**Tuning the volume per atom of Hg3SO6 (P3_121) through the biaxial strain in the (0001) plane**

To find the biaxial strain in the (0001) plane for which the volume per atom of Hg3SO6 (P3_121) equals 14.68 Å³ within 0.02 Å³, we run a series of r2SCAN+D3(BJ) calculations in VASP 6.6.1. We can run calculations at -1.2, 0, +1.2 and +2.4 %, and at no other settings.

A first calculation at +2.4 % yields 14.81 Å³. So far the value is too high. Since stretching a crystal usually gives it more volume, the next run moves to the side that this points to, with 0 %, and gives 14.55 Å³. A straight line through the last two runs reaches the target at about +1.2 %. The nearest available setting is +1.2 %, which gives 14.68 Å³. That is within the tolerance, so the search stops here.